A target formation energy among crystals that contain nickel

Using PBEsol in GPAW, we calculate the formation energy of 11 crystals that contain nickel one at a time until one lies within 0.0400 eV/atom of -0.5097 eV/atom. Each candidate's mean atomic mass is already available. The table lists it.

```
candidate,structure,mean atomic mass (u)
CoNi4Si10,C2/m,38
FeNi3Si4,R3,43
NiAg2Sn,F-43m,98
MnFe2Ni3,Pmmm,57
Ni2AuSn,P-6m2,108
TiNiO3,R-3,31
Na2NiO2,P-3m1,27
AlCo2Ni,Pmmm,51
Ni4AgPdSn2,R3m,86
CoNiCu,C2,60
Ni4CuAgSn2,P4/mmm,80
```

Earlier results for crystals that contain nickel show that those with a higher mean atomic mass mostly have a higher formation energy. This guides the choice of the next candidate.

The search begins with NiAg2Sn, which gives 0.0246 eV/atom. We need a lower value and therefore a lower mean atomic mass. The next candidate, Ni4CuAgSn2 (80 u), yields -0.1332 eV/atom. A straight line through the last two results puts the target at a mean atomic mass of about 37 u. Of those left, CoNi4Si10 comes nearest (38 u), and it gives -0.4904 eV/atom. This crystal is the one that was looked for, and the search ends.